## Picking a crystal by its band gap from crystals that contain oxygen

Suppose we need a band gap of 1.6 eV, within 0.1 eV, and have 9 crystals that contain oxygen to choose from. Using BLYP in Quantum ESPRESSO, we calculate the band gap of one candidate after another. All structures had first been relaxed with a separate method, r2SCAN. For guidance we use the mean atomic mass, which is known for all candidates:

<table>
<tr><th>candidate</th><th>mean atomic mass (u)</th></tr>
<tr><td>ScNbO4 (Cmmm)</td><td>33.64</td></tr>
<tr><td>Zn2GeSn2O8 (C2/m)</td><td>43.75</td></tr>
<tr><td>AlGa2Ag3O6 (C2/m)</td><td>48.84</td></tr>
<tr><td>GaCd2AgO4 (I-4)</td><td>58.30</td></tr>
<tr><td>FeRuBi2O6 (Cm)</td><td>67.09</td></tr>
<tr><td>YNbO4 (Cmmm)</td><td>40.97</td></tr>
<tr><td>ZrTiFe2Pb2Bi2O12 (C2)</td><td>63.76</td></tr>
<tr><td>ScNbPb2O6 (P4/mmm)</td><td>64.83</td></tr>
<tr><td>CrMoO6 (Amm2)</td><td>30.49</td></tr>
</table>

For crystals that contain oxygen, earlier results suggest that the band gap is mostly smaller when the mean atomic mass is higher. We let this guide the search.

First comes GaCd2AgO4: 0.0 eV.

The result is below the target, so we move to a lower mean atomic mass. The crystal CrMoO6, at 30.49 u, gives 1.6 eV.

So this is the crystal we wanted, found after two runs.